The task: find the strain along [11-20] under uniaxial stress at which GaN (wurtzite) has a volume per atom of 11.430 Å³, give or take 0.008 Å³. Each trial is a Tersoff calculation run in LAMMPS. Only the settings -1.2, 0, +1.2 and +2.4 % are open to us, so we work with these.

As a starting point we take 0 %, which gives 11.379 Å³. So far the result is too low. Here it helps that stretching a crystal usually gives it more volume. Following that, we move to +1.2 %, which gives 11.436 Å³. We are within the tolerance now, and the search stops.